**Finding the biaxial strain in its plane that gives Ga2In2Se3S (single layer) a set mean nearest-neighbour distance**

The task was to find the biaxial strain in its plane that brought the mean nearest-neighbour distance of Ga2In2Se3S (single layer) to 2.5965 Å, within 0.0030 Å. Calculations were done with PBE in GPAW. The search was limited to the settings for which runs were possible, namely 0, +1.2, +2.4 and +4.8 %.

At 0 %, the first result was 2.5439 Å. +2.4 % came next and gave 2.5691 Å. It was chosen because the value had been too low and stretching a crystal usually moves its atoms apart. A linear estimate from the last two runs put the target near +5.0 %, so we ran at +4.8 %, the closest setting available. It gave 2.5952 Å. This met the target of 2.5965 Å within the tolerance after three runs in total.